The question here is which of 9 crystals that contain niobium has a formation energy of -0.21 eV/atom, within 0.02 eV/atom. We calculate the formation energy for one candidate at a time, using PET-OMat-S in UPET. For each candidate, the volume per atom from earlier calculations is listed here.

```
candidate            volume per atom (Å³)
TiNbAsC (R3m)                        14.1
ScNbSn4 (I422)                       24.0
ZrHf2Nb2N5 (R3m)                     11.5
NbCr2Al2MoC2 (P3m1)                  12.7
TiNb2Si6 (C222)                      14.6
TiNbInC (P-6m2)                      15.6
TaNbVC3 (P3m1)                       10.6
KNbCuN2 (P-4m2)                      17.5
ScNbSn2 (Pmn2_1)                     22.2
```

To choose among the candidates, we relied on a trend seen in earlier results for crystals that contain niobium: a larger volume per atom mostly comes with a higher formation energy.

The first candidate is NbCr2Al2MoC2, and its formation energy comes out as -0.25 eV/atom. The result is below the target. We therefore pick TiNb2Si6, whose volume per atom is larger at 14.6 Å³, and obtain -0.54 eV/atom. TiNb2Si6 did not behave as the rule of thumb predicts, so the volume per atom is not all that counts. The search continues from here. Since the value is too low, the next choice is KNbCuN2, with a larger volume per atom of 17.5 Å³. Its result is -0.25 eV/atom. To bring the value up, we take ScNbSn2, which has a larger volume per atom (22.2 Å³). This gives -0.20 eV/atom. This is the crystal we were looking for, so the search ends here.